Using HSE06@PBE in GPAW, we calculate the band gap of 10 crystals of space group R-3 one by one until a value of 4.6 eV, within 0.1 eV, is found. Relaxation of the crystal structures had been carried out earlier, with PBE.

Each candidate's mean atomic mass is available beforehand and is shown below.

| candidate | mean atomic mass (u) |
|---|---|
| ZnSiCl6 | 38.27 |
| ZnIn2GeO6 | 46.36 |
| ZnSnCl6 | 49.60 |
| ZnGeCl6 | 43.84 |
| ZnPbCl6 | 60.66 |
| CdHgC2S6 | 52.94 |
| C | 12.01 |
| Li2HgSi2O6 | 33.33 |
| TaNbAg2O6 | 58.56 |
| Ga2O3 | 37.49 |

Earlier results for crystals of space group R-3 show that those with a higher mean atomic mass mostly have a smaller band gap. This tendency guides the choice among the candidates.

The first candidate is Ga2O3, with a band gap of 4.0 eV. The value falls short of the target, so we turn to a lower mean atomic mass and calculate Li2HgSi2O6 (33.33 u), which yields 3.1 eV. Contrary to the rule of thumb, Li2HgSi2O6 takes the result further from the target. The mean atomic mass evidently does not decide alone, and we continue. With the result below the target, we continue with C, whose mean atomic mass is lower at 12.01 u. It gives 4.7 eV. The search thus ends with this crystal, which meets the target within the tolerance.